**Search among crystals of space group R3 that contain oxygen for a target volume per atom**

Among 12 crystals of space group R3 that contain oxygen, a crystal with a volume per atom of 10.219 Å³, within 0.100 Å³, is sought. Calculations with SevenNet-0 in SevenNet are carried out for one candidate after another. Below, the mean atomic mass, already known for every candidate, is listed.

\begin{tabular}{lr}
\hline
candidate & mean atomic mass (u) \\
\hline
MgHf2ZnO6 & 54.27 \\
NaNb2AgO6 & 41.27 \\
Na3Ta2AgSb2O12 & 48.71 \\
Mg2ZrGeO6 & 30.85 \\
CsKGeH6O6 & 23.11 \\
Mg2TiGeO6 & 26.51 \\
Mg2HfGeO6 & 39.57 \\
ScAlGa2O6 & 30.74 \\
Y2AlInO6 & 41.56 \\
ZnHgSn2O6 & 59.94 \\
GaAgSn2O6 & 51.10 \\
TiFe3O6 & 31.14 \\
\hline
\end{tabular}

Among crystals of space group R3 that contain oxygen, a higher mean atomic mass has mostly been found together with a larger volume per atom in earlier results, and the selection was guided accordingly.

For the first candidate, GaAgSn2O6, a value of 12.320 Å³ is found. With the result too high, Mg2TiGeO6 is taken next, as its mean atomic mass of 26.51 u is lower. It gives 10.271 Å³. The target 10.219 Å³ is thereby met, so this crystal was taken as the one looked for.